This search looked for the strain along [110] under uniaxial stress that brought the density of Mg2Pb (antifluorite) to 5.42 g/cm³, within 0.01 g/cm³, using r2SCAN+D3(BJ) calculations in VASP 6.6.1. Runs were possible only at -2, -1, 0, +1 and +2 %.

The search began at 0 %, which gave 5.38 g/cm³. At this point the result was too low. It is known that stretching a crystal usually lowers its density, so the search moved to -1 %. This gave 5.42 g/cm³. Since this lay within the tolerance, the search was complete.